Calculations with vdW-DF-cx in SIESTA are made for one candidate after another, to find which of 10 crystals of space group R3c has a mean nearest-neighbour distance of 2.36 Å within 0.02 Å. The table below gives the known mean atomic mass of every candidate.

```
candidate  mean atomic mass (u)
CsPbF3                       79
VCrO3                        30
LiTaS3                       57
CrRuO3                       40
CrSbO3                       44
CrFeO3                       31
NaNbO3                       33
TaAgS3                       77
NaTaS3                       60
KTaS3                        63
```

Among crystals of space group R3c, a higher mean atomic mass has in earlier results mostly gone with a larger mean nearest-neighbour distance. The search makes use of this. The search begins with CrSbO3. Its mean nearest-neighbour distance is calculated as 2.02 Å. The result falls short of the target, so the search turns to a higher mean atomic mass. With KTaS3, whose mean atomic mass is 63 u, the value is 2.46 Å. A straight line through the last two results puts the target at a mean atomic mass of about 59 u. Of the candidates left, NaTaS3 comes nearest (60 u), and it gives 2.40 Å. By a linear estimate from the last two results, the target corresponds to a mean atomic mass of about 58 u. The nearest remaining candidate is LiTaS3, at 57 u. It gives 2.37 Å. With the target at 2.36 Å, this result is close enough, and the search concludes with this crystal.